For Yb2SO (P4/mmm), the biaxial strain in the (001) plane was sought at which the in-plane stress equalled 3.67 GPa to within 0.40 GPa. The runs used PBE in VASP 6.6.1. Runs were possible only at the following settings: -2, -1, +1 and +2 %.

The first run, at -2 %, gave -4.67 GPa. The current value was too low, and more stretching needs more tensile stress. Accordingly, -1 % was chosen as the next setting. Its run gave -2.18 GPa. From the last two runs, a linear estimate placed the target near +1.3 %. The nearest available setting, +1 %, gave 1.89 GPa. A straight line through the last two runs reached the target at about +1.9 %. The nearest setting available was +2 %, which gave 3.56 GPa. This met the tolerance, and no further runs were needed. In total, four runs were made.